The question is which strain along [0001] under uniaxial stress brings the transverse strain of MgSiO3 (R3c) to 0.510 %, within 0.050 %. Each run uses MACE-MPA-0 in MACE 0.3.16. Runs can be made at -3, -1.5, +1.5 and +3 % and at no other settings.

At -1.5 %, the result is 0.260 %. It is known that a crystal that is stretched in one direction usually shrinks across it. With the current value too low, the next setting is -3 %, giving 0.544 %. That is close enough to 0.510 %, within tolerance, so no further run is made. Interpolation between the runs gives about -2.82 % for exactly 0.510 %.